### A search among crystals of three elements for a chosen maximum zone-centre phonon frequency without LO shift

Using LDA in GPAW, we calculate the maximum zone-centre phonon frequency without LO shift of 11 crystals of three elements one by one until a value of 239.3 cm⁻¹, within 20.0 cm⁻¹, is found.

The table below lists the volume per atom of each candidate, as known from earlier calculations.

| candidate | structure | volume per atom (Å³) |
|---|---|---|
| WMoTe4 | P-6m2 | 23.814 |
| InBN2 | P3m1 | 10.044 |
| Cd2SeS | P-4m2 | 25.314 |
| GaInAs2 | P-4m2 | 24.698 |
| MgTiO3 | P4mm | 11.732 |
| LiHgP | half-Heusler | 18.088 |
| Rb2PdTe2 | Immm | 32.388 |
| ZrCoP | half-Heusler | 14.588 |
| InBP2 | P-4m2 | 17.089 |
| GaIn2As3 | I-4m2 | 25.517 |
| Pb2SeS | P4/mmm | 26.183 |

To guide the choice, we rely on earlier results for crystals of three elements: in these, a larger volume per atom is mostly found together with a lower maximum zone-centre phonon frequency without LO shift.

The search opens with Pb2SeS, which gives 98.5 cm⁻¹. The result lies below the target, and we therefore turn to a crystal with a smaller volume per atom: WMoTe4, whose volume per atom is 23.814 Å³. It gives 294.6 cm⁻¹. If the value changed linearly with the volume per atom, the target would lie at about 24.482 Å³. Of the candidates still open, GaInAs2 (24.698 Å³) is the closest, and it gives 250.2 cm⁻¹. The value for GaInAs2, 250.2 cm⁻¹, meets the target of 239.3 cm⁻¹. In total, three runs were needed.